## Selecting from crystals of space group P4/nmm by effective electron mass

We searched 12 crystals of space group P4/nmm for an effective electron mass of 0.105 mₑ within 0.010 mₑ, calculating one candidate at a time with PBEsol in VASP 6.6.1. Earlier calculations give the band gap of each candidate:

```json
[
  {"candidate": "LaMgScO4", "band gap (eV)": 2.129},
  {"candidate": "KCaBi", "band gap (eV)": 0.921},
  {"candidate": "SrZnPF", "band gap (eV)": 0.801},
  {"candidate": "SrZnAsF", "band gap (eV)": 0.675},
  {"candidate": "BaCuTeF", "band gap (eV)": 0.858},
  {"candidate": "NaLiS", "band gap (eV)": 3.099},
  {"candidate": "NaCuS", "band gap (eV)": 0.353},
  {"candidate": "CsCuCl2", "band gap (eV)": 1.508},
  {"candidate": "SrAgTeF", "band gap (eV)": 1.327},
  {"candidate": "SrZnNF", "band gap (eV)": 1.348},
  {"candidate": "Na2InH4O4F", "band gap (eV)": 3.167},
  {"candidate": "CsCdP", "band gap (eV)": 0.353}
]
```

Earlier results show that, for crystals of space group P4/nmm, the effective electron mass is mostly larger when the band gap is larger. This guides which candidate comes next.

For Na2InH4O4F, the first candidate, the result is 0.528 mₑ. Since the value is too high, we pick BaCuTeF with its smaller band gap (0.858 eV) and obtain 0.328 mₑ. Above the target, hence NaCuS next, whose band gap of 0.353 eV is smaller. Result: 0.107 mₑ. The result is within tolerance, so this is the crystal sought, and the search ends after three runs.